# Search over pressure for a chosen lattice parameter a of CuRuWMo (Pmm2)

At which pressure does the lattice parameter a of CuRuWMo (Pmm2) come to 2.7260 Å, within 0.0020 Å? Calculations with r2SCAN in VASP 6.6.1 answer this. The data set covers 0, 2.5, 5, 7.5 and 10 GPa and no intermediate settings.

First, at 7.5 GPa: 2.7344 Å.

So far the result is too high, and pressure usually shortens the lattice parameters. This points to 10 GPa as the next setting. It gives 2.7268 Å. That result is close enough to 2.7260 Å, and the search stops after two runs.